Tuning the Poisson's ratio of OsO2 (rutile) by varying the pressure

Runs with PBEsol in VASP 6.6.1 are to find the pressure at which the Poisson's ratio of OsO2 (rutile) is 0.371, within 0.002. Choice of setting is restricted to 0, 2.5, 5 and 7.5 GPa.

Beginning at 5 GPa: 0.382.

Above target, direction unknown. Second run at 2.5 GPa: 0.372.

The target of 0.371 is met within tolerance, so the search stops here.